The task is to find which of 9 crystals of space group I2_12_12_1 comes to a lattice parameter a of 6.1391 Å, allowing 0.0200 Å. The candidates are calculated with HSE06 in VASP 6.6.1, one at a time. Each candidate's mean atomic mass is known in advance and appears in the table below.

| candidate | mean atomic mass (u) |
|---|---|
| MgSnSbP | 73.9 |
| AlAgTeSe | 85.4 |
| SnSeS | 76.6 |
| ZnSiSbP | 61.5 |
| Ga3CuAsPTe2 | 79.2 |
| AlAuSeS | 83.7 |
| ZnSnAsP | 72.5 |
| ZnSiSbAs | 72.5 |
| MgSnBiP | 95.7 |

Among crystals of space group I2_12_12_1, a higher mean atomic mass has mostly been found together with a larger lattice parameter a in earlier results, so this helped decide which candidate to try next. The search starts with ZnSiSbP, which gives 5.6697 Å. The value is too low. The next choice is therefore AlAgTeSe, which has a higher mean atomic mass of 85.4 u, and its result is 6.1253 Å. This matches the target of 6.1391 Å within the tolerance, so the search among the crystals ends here.